In this exercise, the strain along [100] under uniaxial stress is varied until the transverse strain of ScNbO4 (Cmmm) equals -0.23 % within 0.02 %. The values are calculated with LDA using SIESTA. The search is restricted to the settings at which runs can be performed, namely -1.6, -0.8, +0.8 and +1.6 %.

At +0.8 %, the initial run gives -0.11 %.

As the value found so far is too high and a crystal that is stretched in one direction usually shrinks across it, the search continues with +1.6 %. The result at this setting is -0.22 %.

This value is close enough to -0.23 %, and the search is complete after two runs.